At which strain along [0001] under uniaxial stress does the density of GaAl3N4 (P3m1) come to 3.952 g/cm³, within 0.004 g/cm³? To answer this, LAK calculations are run in VASP at several settings. Runs are available only at the following settings: -1.6, -0.8, 0, +0.8 and +1.6 %.

The first run, at −0.8 %, gives 3.994 g/cm³.

So far the value is too high. It is known that stretching a crystal usually lowers its density, and this points to +0.8 % as the next setting. The run there returns 3.954 g/cm³. The search is complete after two runs, because this value is within the tolerance.